We sought the pressure at which the lattice parameter a of ZrCo6SiGe5 (P6mm) reaches 4.9494 Å, within 0.0040 Å, using PBEsol calculations in GPAW. Runs can be carried out only at 0, 2.5, 5 and 10 GPa, with no intermediate settings.

At 0 GPa, the initial run returns 4.9706 Å.

It is known that pressure usually shortens the lattice parameters. As the value reached so far is too high, the search moves to the side this points to, where 2.5 GPa gives 4.9472 Å.

Since this is within the tolerance, the search is complete after two runs.